**GaAs (zinc blende): finding the right share of As replaced by Sb for a target transverse speed of sound**

Take GaAs (zinc blende). Which share of As replaced by Sb gives it a transverse speed of sound of 2.433 km/s, to within 0.020 km/s? We'll find out by running PBEsol in the unnamed code. Runs are possible at 0, 25, 50, 75 and 100 %. That's the full list.

First run: 25 %. Result: 2.670 km/s. We're above the target. Which way to move? One run can't say. So we try 50 %, and get 2.546 km/s. Draw a straight line through the last two runs. It hits the target at about 73 %. The nearest setting we can use is 75 %. There we get 2.430 km/s. That does it. The value at 75 % is 2.430 km/s, within range of 2.433 km/s.